## Searching among crystals of space group R3m for a chosen minimum direct gap

Suppose we need a crystal with a minimum direct gap of 4.3 eV, within 0.2 eV, and we have 10 crystals of space group R3m to choose from. The minimum direct gap is calculated with G0W0@PBE in ABINIT, one candidate at a time. It is important to know that the atomic positions and cell shapes came from an earlier relaxation with PBEsol. The following table lists the candidates together with their mean atomic mass, which is already known.

```
candidate  mean atomic mass (u)
CsGeI3                   117.25
RbGeI3                   107.76
KBrO3                     33.40
CaTiO3                    27.19
CsGeCl3                   62.38
SrTiO3                    36.70
CsGeBr3                   89.05
KClO3                     24.51
PbTiO3                    60.61
Si3Sn                     50.74
```

A helpful pattern comes from earlier results for crystals of space group R3m: when the mean atomic mass is higher, the minimum direct gap is mostly smaller. We use this to decide where to look.

1. For Si3Sn, the first candidate, the result is 0.8 eV.
2. The result is too low. Following our rule, we turn to KClO3, which has a lower mean atomic mass of 24.51 u, and obtain 8.5 eV.
3. A linear estimate from the last two results gives a mean atomic mass of about 38.82 u. The closest remaining candidate is SrTiO3, at 36.70 u. The result is 3.9 eV.
4. From a linear estimate based on the last two results, the target lies at a mean atomic mass of about 35.64 u. Among those left, KBrO3 is nearest (33.40 u) and gives 6.2 eV.

This is where the search finishes, and it finishes without finding the crystal we wanted. From what we have learned so far, and following the rule behind the search, its mean atomic mass ought to fall between 33.40 u and 36.70 u. None of the remaining candidates has a mean atomic mass in that interval, so no further runs are needed. For reference, the best result came from SrTiO3, at 3.9 eV.